Target: a band gap of 3.7 eV (tolerance 0.2 eV) among 11 crystals of two elements. I run PBE0 in the unnamed code on one candidate after another.

For all candidates the mean atomic mass is known beforehand, as listed here:

```
candidate     structure  mean atomic mass (u)
SrCl2          fluorite                    53
CaO           rock salt                    28
HgF2           fluorite                    80
CrBr2              C2/m                    71
CdSe          NiAs type                    96
AgI           rock salt                   117
KI            NiAs type                    83
InP         zinc blende                    73
YSb           rock salt                   105
Be2C       antifluorite                    10
HfO2           P4_2/nmc                    70
```

For crystals of two elements, earlier results suggest that the band gap is mostly smaller where the mean atomic mass is higher. I pick candidates on that basis. For SrCl2, the first candidate, the band gap is 7.3 eV. Too high. I switch to a higher mean atomic mass, choosing YSb at 105 u: 0.0 eV. Taking the last two results as a straight line, the target lies at a mean atomic mass near 79 u, so I calculate HgF2 (80 u) next: 3.6 eV. This is the crystal I was looking for, and the search ends after three runs.